This search looks for the pressure at which Ba2ZrTaO6 (P4/mmm) has a mean nearest-neighbour distance of 2.1991 Å, within 0.0010 Å. Each run uses PBEsol in VASP. Runs are available only at 0, 2.5, 5 and 7.5 GPa.

The first setting is 7.5 GPa. It gives 2.1904 Å.

So far the result is too low. Because pressure usually brings the atoms closer together, the search moved to 5 GPa. That run gave 2.1988 Å. This value lies close enough to the target of 2.1991 Å. The search is complete.